## Looking through crystals that contain tellurium to match a required formation energy

The question was which of 10 crystals that contain tellurium would reach a formation energy of -0.37 eV/atom, to within 0.04 eV/atom. To answer it, the formation energy was calculated for one candidate after another with PBE+D3(BJ), using GPAW 26.7.0. For all candidates, the mean atomic mass was already available, as shown in the table.

```
candidate          mean atomic mass (u)
P2TeO8 (C2/m)                     28.87
ZrTaTe2S2 (P2/m)                  98.58
WSnTeS3 (P3m1)                    87.72
Ti4Te3SeS4 (P3m1)                 65.12
VBiTe4 (P2/m)                    128.39
VMoTe3S (P3m1)                    93.63
Mo2TeS3 (P-6m2)                   69.28
V2Te3Se (P-3m1)                   93.94
Bi8TeSe3 (P3m1)                  169.70
W2Mo2TeSe4S3 (Pm)                 91.60
```

Earlier results for crystals that contain tellurium showed that those with a higher mean atomic mass mostly had a higher formation energy, and this was used to guide the choice of candidates.

For the first candidate, Mo2TeS3, the formation energy was -0.78 eV/atom.

The value was too low. The next candidate therefore had a higher mean atomic mass: V2Te3Se, with 93.94 u, which gave -0.39 eV/atom.

The result was within the tolerance, so this crystal was the one looked for.